Objective: identify which of 12 crystals of space group I-4m2 has a maximum zone-centre phonon frequency without LO shift of 259.7 cm⁻¹, within 10.0 cm⁻¹. The maximum zone-centre phonon frequency without LO shift is calculated with PBEsol in VASP 6.6.1, one candidate at a time.

The mean atomic mass of each candidate is already known and is listed below.

| candidate | mean atomic mass (u) |
|---|---|
| Al3Ga2Sb5 | 83 |
| Al3Ga2As5 | 60 |
| Hg5Se2S3 | 126 |
| Cd5TeSe4 | 101 |
| ZnCd2Te2S | 96 |
| AlIn2As2P | 73 |
| ZrSi2GeO8 | 29 |
| AlGa2Sb3 | 89 |
| Cd2HgTe2Se | 127 |
| Ga2InSbAs2 | 88 |
| MgZn2Te3 | 90 |
| Al3Ga2P5 | 38 |

For crystals of space group I-4m2, earlier results show that those with a higher mean atomic mass mostly have a lower maximum zone-centre phonon frequency without LO shift. The next candidate is chosen on this basis.

Al3Ga2As5 is calculated first. Its maximum zone-centre phonon frequency without LO shift is 384.6 cm⁻¹. To bring the value down, a crystal with a higher mean atomic mass is taken: AlIn2As2P, at 73 u. Its result is 354.2 cm⁻¹. Since the value exceeds the target, Al3Ga2Sb5 is chosen next for its higher mean atomic mass of 83 u. Result: 333.9 cm⁻¹. By a linear estimate from the last two results, the target lies at a mean atomic mass near 120 u. Hg5Se2S3, at 126 u, is the closest remaining candidate and gives 260.7 cm⁻¹. This crystal satisfies the requirement, so no further candidates are checked. Total: four runs.